Al2PN (P3m1): setting the lattice parameter a by adjusting the share of Al replaced by Cd

You wanted to know what share of Al replaced by Cd brings the lattice parameter a of Al2PN (P3m1) to 3.463 Å, give or take 0.007 Å. I ran MACE-MPA-0 calculations in MACE to find out. The calculations can only be run at 0, 5.56, 12.5 and 25 %.

Starting at 0 %, I obtained 3.479 Å. The first run used a setting at one end of the range, and its result was too high. That leaves only the settings on one side, so I tried 5.56 % next, which gave 3.462 Å. That falls within the tolerance, so no further runs were needed. Interpolating between the runs, exactly 3.463 Å would be reached at about 5.23 %.